Here the search runs over 14 crystals that contain phosphorus, seeking an effective electron mass of 0.384 mₑ within 0.020 mₑ. We compute one candidate at a time, with PBE in the unnamed plane-wave code.

The band gap of each candidate is known from earlier calculations and is listed below.

```
candidate	band gap (eV)
BeCdSn2P4 (I-4)	0.72
Al2Ga2InP5 (Imm2)	1.49
AlGa2In2P5 (I-4m2)	1.05
GaAlP2 (Cm)	1.59
Cd2P2O7 (C2/m)	2.90
AlGa3P4 (Amm2)	1.55
Al2GaIn2P5 (R3m)	0.99
Al4In4SbAs3P4 (R3m)	0.68
K2NaAlAsP (Ima2)	1.24
Ga3As2P (Imm2)	0.58
Al6SbAs3P2 (Cm)	1.33
AlPO4 (P3_121)	5.61
Al7InAs2P6 (C2)	1.59
Y3ZnTlP4 (P-43m)	1.06
```

For crystals that contain phosphorus, previous results suggest that the effective electron mass is mostly larger where the band gap is larger. The choice is guided by this.

The search begins with AlGa3P4, which gives 0.256 mₑ. Since this falls short, we choose a candidate with a larger band gap, namely Cd2P2O7 (2.90 eV). Its result is 0.403 mₑ. This result is within the tolerance of the target value, so the search stops, having needed two runs.